The goal is to find which of 13 crystals that contain aluminium has a band gap of 1.3 eV, within 0.1 eV. The band gap is calculated with PBEsol in GPAW, one candidate at a time. The atomic positions and cells were relaxed with PBE beforehand. The table below shows the known mean atomic mass of each candidate.

| candidate | structure | mean atomic mass (u) |
|---|---|---|
| AlGa4InSb6 | Cm | 95.9 |
| GaAl3As4 | P-43m | 56.3 |
| Al2InAs3 | P3m1 | 65.6 |
| Al3InN4 | C2/m | 31.5 |
| BaHfAl2O6 | Imm2 | 46.6 |
| AlGa2InSb3As | Cm | 90.2 |
| Al2GaInP4 | Pm | 45.3 |
| ScAlIn2N4 | P4mm | 44.7 |
| AlGaO3 | R3 | 28.9 |
| AlCuTe2 | R-3m | 86.4 |
| AlCo4CuSe8 | F-43m | 68.4 |
| Al4Ga3InAs2P6 | Cm | 48.0 |
| YAl2In2N5 | Cm | 44.3 |

Earlier results for crystals that contain aluminium show a trend. Those with a higher mean atomic mass mostly have a smaller band gap. We use this to guide the choice. The first candidate is AlGa4InSb6. Its band gap comes out as 0.0 eV. This result is too low. So the next candidate should have a lower mean atomic mass. I chose AlCo4CuSe8, with a mean atomic mass of 68.4 u. It gives 0.2 eV. This is too low. The next choice is Al4Ga3InAs2P6, which has a lower mean atomic mass of 48.0 u. Its result is 1.2 eV. The target of 1.3 eV is met within the tolerance. The search over crystals took three runs.